Finding a crystal with a chosen ionisation energy among films with (010) faces that contain oxygen

We look for a crystal among 8 films with (010) faces that contain oxygen whose ionisation energy is 7.705 eV, to within 0.100 eV. Each candidate is calculated in turn with r2SCAN, using the unnamed code.

Previous calculations have established the mean nearest-neighbour distance of each candidate. These values are collected here.

| candidate | crystal structure | film | mean nearest-neighbour distance (Å) |
|---|---|---|---|
| Cs2CuAuO2(010) | C2/m | 11.6 Å | 2.219 |
| MgSc2GeO6(010) | P2_1/c | 10.6 Å | 1.917 |
| NbGaO4(010) | P2/c | 16.7 Å | 1.896 |
| HfVO4(010) | Cmmm | 6.6 Å | 1.905 |
| NbNiO4(010) | P2/c | 10.9 Å | 1.880 |
| ScIn2Cu3O6(010) | C2/m | 14.8 Å | 1.898 |
| CrIn2TeO8(010) | Cmmm | 10.3 Å | 1.946 |
| TiO2(010) | Pbca | 4.6 Å | 1.821 |

In earlier results for films with (010) faces that contain oxygen, crystals with a larger mean nearest-neighbour distance were mostly found to have a lower ionisation energy. This is taken into account when selecting the next candidate.

The first candidate is HfVO4(010), and its ionisation energy comes out as 5.377 eV.

This is too low, so a crystal with a smaller mean nearest-neighbour distance is next: TiO2(010), whose mean nearest-neighbour distance is 1.821 Å. It gives 8.422 eV.

Following a straight line through the last two results, the target should lie near a mean nearest-neighbour distance of 1.841 Å. The closest remaining candidate, NbNiO4(010) at 1.880 Å, gives 7.961 eV.

That is above the target, so we choose NbGaO4(010), whose mean nearest-neighbour distance of 1.896 Å is larger. It gives 7.715 eV.

The search is complete after four runs, with this crystal as the result.